## Finding a crystal with a target mean nearest-neighbour distance among crystals that contain tungsten

We want to find, among 15 crystals that contain tungsten, one with a mean nearest-neighbour distance of 2.58 Å (within 0.03 Å). Each candidate is calculated in turn using rev-vdW-DF2 in VASP 6.6.1.

For each candidate, the known mean atomic mass is given in the following table.

```
candidate,structure,mean atomic mass (u)
NbWTeS3,P3m1,83.42
PtW2Te4Se2,P3m1,136.79
NbW3Se3S5,Pm,86.80
Au2WS4,P-42m,100.86
WTeS,P-6m2,114.50
W2Mo2Te6SeS,Cm,119.68
Nb2WMo3Se6S6,P-62m,73.54
WMoSe3S,P3m1,91.46
WO2,P6_3/mmc,71.95
V2WSe4S2,P3m1,73.97
WSiC2,P3m1,58.99
Nb2W2Te5Se3,P3m1,119.03
WMo3O12,Pm,41.48
HfWSe4,Pmn2_1,113.04
TiWSe3S,P3m1,83.45
```

Earlier results for crystals that contain tungsten suggest that a higher mean atomic mass usually goes with a larger mean nearest-neighbour distance, and we use that to guide the choice.

Starting with TiWSe3S, the calculated mean nearest-neighbour distance is 2.51 Å. Since the result is too low, I moved to a crystal with a higher mean atomic mass, namely WMoSe3S (91.46 u), which gives 2.50 Å. The result for WMoSe3S moved away from the target, against the rule of thumb, so the mean atomic mass is not the only thing that matters here. Since the result is too low, I moved to a crystal with a higher mean atomic mass, namely HfWSe4 (113.04 u), which gives 2.59 Å. That is within tolerance, so this crystal is the answer to the search.